Here the task is to find, among 11 crystals that contain germanium, a crystal whose maximum atomic spin moment is 0.845 μB, with a tolerance of 0.100 μB. Each candidate is calculated separately with LDA, running GPAW. The geometries used here come from an earlier relaxation with rev-vdW-DF2, which is a different method.

Here is the density of states near the Fermi level of each candidate, as found in earlier calculations.

```
candidate          DOS within 0.2 eV of the Fermi level (states/eV per atom)
Mo2GePbTe6 (R3)                                                        0.584
MnGa2GeTe5 (P3m1)                                                      0.503
Mn2Ge2TeSe3 (Pm)                                                       0.346
VGe2Bi (R3m)                                                           0.802
V2Ge2O5 (P-3m1)                                                        0.447
MnIn2GeTe5 (P3m1)                                                      0.462
Ni2Ge2O5 (P-3m1)                                                       0.734
VGe2SbTe5 (P3m1)                                                       0.456
MnGeSeS (Pm)                                                           0.315
CuGeSn2O4 (Cm)                                                         0.490
Mn2Ge2O5 (P-3m1)                                                       0.461
```

For crystals that contain germanium, I know from earlier results that the maximum atomic spin moment mostly falls as the density of states near the Fermi level rises. Where I need a smaller maximum atomic spin moment, I pick a candidate whose density of states near the Fermi level is higher.

Starting with Mo2GePbTe6, I get 1.637 μB. Too high, then. I move to Ni2Ge2O5, whose density of states near the Fermi level is higher at 0.734 states/eV per atom, and get 0.842 μB. This is close enough to the target of 0.845 μB, so I stop here with this crystal after two runs.